The question was which of 11 crystals that contain sulfur has a bulk modulus of 133.9 GPa, within 0.8 GPa. We calculated the bulk modulus for one candidate at a time with PET-OMat-S+D3(BJ) in UPET 0.3.1. The table below lists the volume per atom of each candidate, taken from earlier calculations.

| candidate | structure | volume per atom (Å³) |
|---|---|---|
| ZrSnSe2S2 | Pm | 23.9 |
| In8Te2Se3S3 | P3m1 | 29.5 |
| WMoTe2S2 | Cm | 21.4 |
| Hf3Se5S | Cm | 23.9 |
| Ga8Te4SeS3 | P3m1 | 26.0 |
| Bi2TeS2 | R-3m | 28.0 |
| GaIn3S4 | P3m1 | 24.9 |
| ZrHfSi2S2 | Imma | 16.4 |
| ZrSeS | P-3m1 | 23.1 |
| Bi2Sb2TeSe3S2 | Cm | 27.5 |
| GaInS3 | Cc | 23.6 |

The choice followed earlier results for crystals that contain sulfur, in which a larger volume per atom was mostly accompanied by a lower bulk modulus.

For WMoTe2S2, the first candidate, the result was 48.7 GPa.

The result fell short of the target, so we went to ZrHfSi2S2, whose volume per atom of 16.4 Å³ is smaller. It gave 134.0 GPa.

That matched the target of 133.9 GPa, and no further crystals were checked.